A screen of crystals that contain tin by band gap

The target is a band gap of 2.72 eV, within 0.10 eV. There are 12 crystals that contain tin to choose from. Candidates are calculated one by one, using SCAN in GPAW. The geometries were not relaxed in this step. They had been relaxed with HSE06 before.

No calculation is needed for the mean atomic mass. It is known for every candidate, as listed.

```
candidate             mean atomic mass (u)
Sn4Se7S (R3m)                           88
Na4TiZn2SnSe6S2 (Cm)                    58
SnSiO4 (P6_3)                           35
Na2ZnSnSe3S (Cm)                        62
Li2SnTe3 (Imm2)                         86
Sn4Se5S3 (Cm)                           80
SnSe2 (Fd-3m)                           92
SnO2 (P6_322)                           50
ZnIn2SnP4 (I-42m)                       67
Li2SnTe3 (Cm)                           86
SnS2 (Fd-3m)                            61
ZnIn2SnP4 (Amm2)                        67
```

Earlier results cover crystals that contain tin. In them, the band gap is mostly smaller where the mean atomic mass is higher. This helps decide which candidate to try. The first candidate is Na4TiZn2SnSe6S2. Its band gap comes out at 1.02 eV. The value is too low. The next crystal, SnSiO4, has a lower mean atomic mass: 35 u. It gives 3.84 eV. Draw a straight line through the last two results. It reaches the target near a mean atomic mass of 44 u. The closest remaining candidate is SnO2, with 50 u. Its result is 2.78 eV. This is the crystal we were looking for.